The question here is the pressure at which LaAsO4 (I4_1/amd) attains a minimum direct gap of 4.32 eV, within 0.03 eV, and it is answered by calculations with LDA in the unnamed plane-wave code. Runs could be performed at 0, 4, 8, 12 and 16 GPa and at no other settings.

At 0 GPa, the first run yields 4.19 eV.

With the first run placed at the extreme end of the range and its result too low, the search could only move in one direction. 4 GPa was therefore tried next, giving 4.34 eV.

The result falls within the tolerance, which concluded the search.